The aim here is to find the pressure at which TaP (I4_1md) has a bulk modulus of 229 GPa, to within 2 GPa. The runs were done with PBEsol in VASP 6.6.1. Bear in mind that we can only look at 0, 2, 4 and 8 GPa, since those are the settings for which runs can be done here.

A first calculation at 0 GPa yields 220 GPa. The first run sat at one end of the available settings and its value came out too low. That leaves only the settings on one side, so the next run uses 4 GPa, which gives 236 GPa.

From the last two runs, a linear estimate places the target at about 2.2 GPa. At 2 GPa, the closest available setting, the result is 228 GPa. That meets the target within the tolerance, which ends the search after three runs.